Which of 10 crystals that contain cadmium has an effective electron mass of 1.605 mₑ, within 0.060 mₑ? The effective electron mass is calculated with PBE in VASP, one candidate at a time. Values of band gap for the candidates are known from earlier calculations and are given in the following table.

```
candidate           band gap (eV)
GaIn3Cd2O8 (R-3m)            0.97
Zn3CdTeSe2S (Cmm2)           0.79
Mg2Zn5CdSe8 (R3m)            0.96
MgZnCd2Sn4O12 (R3)           1.34
Ba3V2CdO9 (P-3m1)            1.37
Sc4CdAs4S (R3m)              1.41
MgZn3Cd2O6 (C2)              0.55
Ca8ZnCdO10 (R-3m)            2.57
Cd2Sb2O7 (C2/m)              0.79
Cd2ClOF (Cmme)               0.94
```

In earlier results for crystals that contain cadmium, the effective electron mass is mostly larger where the band gap is larger. This was taken as a guide for the search among crystals that contain cadmium.

The first candidate is Zn3CdTeSe2S. Its effective electron mass comes out as 0.087 mₑ.

Below target, hence a candidate with a larger band gap: Sc4CdAs4S (band gap 1.41 eV) gives 3.810 mₑ.

A straight line through the last two results puts the target at a band gap of about 1.04 eV. Of those left, GaIn3Cd2O8 comes nearest (0.97 eV) and gives 0.155 mₑ.

Too low. Next is Ba3V2CdO9, whose band gap is larger (1.37 eV). Result: 1.567 mₑ.

The crystal sought is therefore this one. No further candidates were examined.